We look for the biaxial strain in the (100) plane that brings the volume per atom of BiSbAs2O10 (P-1) to 14.439 Å³ (tolerance 0.040 Å³), calculating with WC in SIESTA 5.4.2. Settings available for runs: -2, -1, 0, +1 and +2 %. Intermediate values are not covered.

The first run, at 0 %, gives 14.264 Å³. The value so far is too low. Since stretching a crystal usually gives it more volume, the next setting is +1 %, which gives 14.454 Å³. This matches the target of 14.439 Å³ within tolerance. The search stops after two runs.